The target is a longitudinal speed of sound of 5.3 km/s, with a tolerance of 0.1 km/s, among 11 crystals of space group R3m that contain copper. Each candidate is calculated in turn with PET-OMat-S in UPET 0.3.1.

The mean atomic mass is already known for every candidate and is listed below.

| candidate | mean atomic mass (u) |
|---|---|
| Cu3AsSeS3 | 55 |
| TiNi2Cu | 57 |
| Hf2CoCuGe2 | 104 |
| Co2Cu2Pt | 88 |
| CuAuI2 | 129 |
| AlCoCu2 | 53 |
| CoCuPt2 | 128 |
| Mn2FeCuSb2 | 79 |
| Al2CoCu2 | 48 |
| Al2Co2Cu | 47 |
| Al2Cu2Ag | 58 |

Within crystals of space group R3m that contain copper, earlier results point to a lower longitudinal speed of sound for those with a higher mean atomic mass, in most cases. This serves as a guide in the search. The search begins with Mn2FeCuSb2, which gives 4.4 km/s. That is too low, so a crystal with a lower mean atomic mass comes next: Al2Co2Cu, with 47 u. It gives 5.8 km/s. Following a straight line through the previous two results, a mean atomic mass of about 58 u should hit the target. The candidate nearest to that is Al2Cu2Ag (58 u), giving 4.7 km/s. A linear estimate from the last two results gives a mean atomic mass of about 52 u. With 53 u, AlCoCu2 is the closest of the remaining crystals, and it yields 5.3 km/s. The search ends here, since this crystal meets the target of 5.3 km/s.